Using PBEsol in the unnamed code, runs at several settings of the biaxial strain in the (111) plane are made until the phonon-limited resistivity at 300 K of ScAl3 (Cu3Au type) lies within 0.09 μΩ cm of 7.46 μΩ cm. The available settings are limited to 0, +0.8, +1.6 and +2.4 %.

The search begins at 0 %, with a result of 6.36 μΩ cm.

Settings on only one side remain after the first run, at an extreme setting, returned a value that is too low. Running +0.8 % next gives 6.81 μΩ cm.

A straight line through the last two runs reaches the target at about +1.96 %. The nearest available setting is +1.6 %, which gives 7.50 μΩ cm.

The target value 7.46 μΩ cm is reached within the tolerance, which ends the search.